Which of 12 crystals of three elements has a longitudinal speed of sound of 6.0 km/s, within 0.1 km/s? The longitudinal speed of sound is calculated for one candidate at a time. The calculations use PBEsol in VASP.

The table below shows the volume per atom for each candidate. These values come from earlier calculations.

<table>
<tr><th>candidate</th><th>structure</th><th>volume per atom (Å³)</th></tr>
<tr><td>Si2GeSn</td><td>Fmm2</td><td>25.26</td></tr>
<tr><td>ZrTi2N</td><td>Cmmm</td><td>14.73</td></tr>
<tr><td>Ga3In2Sb5</td><td>Imm2</td><td>30.90</td></tr>
<tr><td>Ta2MoN3</td><td>P-6m2</td><td>10.43</td></tr>
<tr><td>AlFe2Mo</td><td>Heusler</td><td>12.08</td></tr>
<tr><td>SrCa2S3</td><td>P-3m1</td><td>23.80</td></tr>
<tr><td>Hf3MoN4</td><td>Cmmm</td><td>10.97</td></tr>
<tr><td>Al4P3N</td><td>Amm2</td><td>17.51</td></tr>
<tr><td>GaInO3</td><td>R3c</td><td>11.06</td></tr>
<tr><td>ScHfAl</td><td>P4/nmm</td><td>21.35</td></tr>
<tr><td>Na2HF</td><td>P4/mmm</td><td>12.93</td></tr>
<tr><td>Al3Sb2As</td><td>I-4m2</td><td>27.09</td></tr>
</table>

Among crystals of three elements, a larger volume per atom mostly goes with a lower longitudinal speed of sound. Earlier results show this. We use it to pick the next candidate.

The search begins with Si2GeSn. The longitudinal speed of sound is 5.1 km/s. The value falls short. So the search moves to a smaller volume per atom. Next is Al4P3N, with 17.51 Å³. It yields 8.0 km/s. A linear estimate from the last two results gives a volume per atom of about 22.85 Å³. SrCa2S3 is nearest among those left. Its volume per atom is 23.80 Å³, and it gives 6.0 km/s. The value lies within the tolerance. The crystal we wanted has been found.